Which of the crystals of space group P4_2/mnm has the wanted volume per atom

The task was to find a crystal with a volume per atom of 17.3 Å³, within 0.3 Å³, among 10 crystals of space group P4_2/mnm. Calculations used MACE-MPA-0+D3(BJ) in MACE 0.3.16, one crystal after another. The mean atomic mass was already known for every candidate. It is listed below.

| candidate | mean atomic mass (u) |
|---|---|
| TiO2 | 26.6 |
| HfO2 | 70.2 |
| CdO | 64.2 |
| SnO2 | 50.2 |
| BeO | 12.5 |
| SrLi4B2O6 | 17.9 |
| Al2TeO6 | 30.8 |
| ZnO | 40.7 |
| In3Ru | 111.4 |
| ZrO2 | 41.1 |

The choice followed earlier results for crystals of space group P4_2/mnm. In these, the volume per atom was mostly larger where the mean atomic mass was higher. A first calculation on SrLi4B2O6 gave a volume per atom of 10.7 Å³. That was too low. So a crystal with a higher mean atomic mass came next: CdO, with 64.2 u. It gave 17.4 Å³. The crystal matched the target. We stopped here.